The aim is to find the share of Hf replaced by Nb at which the film height of Hf2TeSe2S (sheet) reaches 3.499 Å, within 0.005 Å, using PET-OMat-S calculations in UPET. At present, the calculations can be carried out at 0, 8.33, 12.5 and 25 % only.

A first run at 0 % comes out at 3.404 Å. Too low at the extreme setting means the remaining settings are all on one side. The next run uses 8.33 % and returns 3.457 Å. Following a linear estimate from the last two results, the target lies near 14.9 %, so the next run is at 12.5 %. It gives 3.461 Å. Not far enough yet. Continuing in the same direction to 25 % gives 3.500 Å. With this result inside the tolerance, no further runs are needed.

For reference, all runs carried out so far are collected here in the order they were made.

```
share replaced (%)	height (Å)
0	3.404
8.33	3.457
12.5	3.461
25	3.500
```